The aim is to identify, among 11 crystals that contain caesium, a crystal whose minimum direct gap is 6.976 eV within 0.300 eV. Candidates are calculated sequentially with r2SCAN0, using VASP. The calculations used structures previously relaxed with PBEsol. For each candidate, the mean atomic mass is known in advance. The values are as follows.

```
candidate                  mean atomic mass (u)
CsCaF3 (cubic perovskite)                 46.00
Cs2SiS4 (C2/m)                            60.31
Cs2SiSe4 (C2/m)                           87.11
CsCdF3 (cubic perovskite)                 60.46
CsReO4 (I4_1/amd)                         63.85
Cs2SnI6 (Fm-3m)                          127.33
CsSrF3 (cubic perovskite)                 55.50
Cs6CuAuO2 (P-6m2)                        109.00
Cs2SiTe4 (P-1)                           114.90
Cs2SnCl6 (Fm-3m)                          66.36
Cs2SnBr6 (Fm-3m)                          95.99
```

Earlier results for crystals that contain caesium show that those with a higher mean atomic mass mostly have a smaller minimum direct gap. This guides the choice of candidates.

Starting with Cs2SnBr6, the calculated minimum direct gap is 3.380 eV. With the value too low, the next choice is CsCdF3, whose mean atomic mass of 60.46 u is lower. The calculation gives 8.060 eV. From the last two results, a linear estimate locates the target at a mean atomic mass of about 68.69 u. Cs2SnCl6, at 66.36 u, is the closest candidate left and gives 5.081 eV. A straight line through the last two results places the target at a mean atomic mass of about 62.61 u. Of the remaining candidates, CsReO4 comes closest, at 63.85 u, and gives 6.777 eV. The result agrees with the target of 6.976 eV within the tolerance, and this crystal is therefore the one that was sought.